Among 11 crystals of space group P2/m, the task is to find one with a bulk modulus of 67.40 GPa, within 7.00 GPa. Candidates were run with PET-OMat-S+D3(BJ) in UPET, one by one.

Below, each candidate is listed with its mean nearest-neighbour distance as found in earlier calculations.

| candidate | mean nearest-neighbour distance (Å) |
|---|---|
| Ca2Mg4Se3S3 | 2.69 |
| Sb4Te5Se | 3.00 |
| Y2ScAlN4 | 2.24 |
| ZrHfSe4 | 2.67 |
| YAl2InN4 | 2.14 |
| FeSeS | 2.27 |
| ZrSiS4 | 2.39 |
| ScAlIn2N4 | 2.18 |
| Sb4Se3S3 | 2.74 |
| TaAsBr8 | 2.52 |
| Bi2Sb2Te5Se | 3.03 |

The choice is guided by earlier results for crystals of space group P2/m. In these, crystals with a larger mean nearest-neighbour distance mostly have a lower bulk modulus.

The first candidate is FeSeS, whose bulk modulus comes out at 148.96 GPa. Above the target, so the search turns to a larger mean nearest-neighbour distance. For Ca2Mg4Se3S3, with a mean nearest-neighbour distance of 2.69 Å, the result is 66.22 GPa. That matches the target of 67.40 GPa, and the search ends with this crystal.